Aim: among 14 crystals of space group Cmm2, find one with a shear modulus of 123.6 GPa, within 4.0 GPa. Candidates are calculated one by one with PET-MAD-S 1.6 in UPET 0.3.1. The volume per atom of every candidate is already known from earlier calculations. The values are these.

| candidate | volume per atom (Å³) |
|---|---|
| Li2Zn5Pt5 | 16.666 |
| TiGe2SnO8 | 10.267 |
| NbWMo2 | 16.344 |
| ZrSiGe2O8 | 9.788 |
| Cs4Au4I7Br5 | 38.815 |
| Zn3Cd3C2S2 | 17.542 |
| NaYCu5Ir5 | 15.612 |
| ZnCd3Te2Se2 | 30.243 |
| Ir2RuWO8 | 10.821 |
| Zr2GeSn2C3 | 18.936 |
| AlGa3P2N2 | 15.292 |
| Ta2Si2Ge3C | 16.558 |
| GaIn3Sb2P2 | 28.567 |
| HfGe2SnO8 | 10.780 |

Among crystals of space group Cmm2, a larger volume per atom has mostly gone with a lower shear modulus in earlier results. The search uses this as a guide, within crystals of space group Cmm2. The search starts with Ir2RuWO8, whose shear modulus comes out at 100.0 GPa. Since the value is too low, ZrSiGe2O8 is chosen for its smaller volume per atom of 9.788 Å³. Its result is 139.8 GPa. Since the value is too high, HfGe2SnO8 is chosen for its larger volume per atom of 10.780 Å³. Its result is 119.4 GPa. The result falls short. Choosing a smaller volume per atom leads to TiGe2SnO8 (10.267 Å³), which gives 123.1 GPa. This crystal is the one sought. The search is complete after four runs.